### Finding a target volume per atom in crystals of space group I-42m

We search 11 crystals of space group I-42m for one with a volume per atom of 11.69 Å³, within 0.90 Å³. Each candidate is calculated separately with PET-OMAD-S in UPET. The table lists the known mean atomic mass of every candidate.

```
candidate,mean atomic mass (u)
NbCu3Se4,74.9
Cu2HgSnTe4,119.6
VCu3S4,46.2
ZrHf2TiO8,52.0
LiLaTi2O6,33.8
VCu3Se4,69.7
Na2SrGeS4,41.8
VCu3O4,38.2
In2HgTe4,134.4
AlIn3Sb4,107.3
Ga2HgTe4,121.5
```

In crystals of space group I-42m, a larger volume per atom mostly goes with a higher mean atomic mass, according to earlier results. This guides the search.

We calculate VCu3S4 first and get 17.21 Å³. Too high. Next is LiLaTi2O6, whose mean atomic mass is lower, at 33.8 u. The result is 11.20 Å³. That matches 11.69 Å³. The search ends after two runs.